For Nb4AlC3 (P6_3/mmc), we search for the pressure that brings the lattice parameter a to 3.090 Å. A result within 0.002 Å counts as a match. The method is PBEsol, and the program is VASP. The runs are limited to 0, 2, 4 and 8 GPa.

The first result, at 2 GPa, is 3.112 Å. The value so far is too high. We know that pressure usually shortens the lattice parameters. So the next run used 4 GPa. It gave 3.104 Å.

We draw a straight line through the last two results. It meets the target at about 7.5 GPa. So we run at 8 GPa, the closest available setting, and get 3.090 Å. This is within the tolerance, and the search is finished.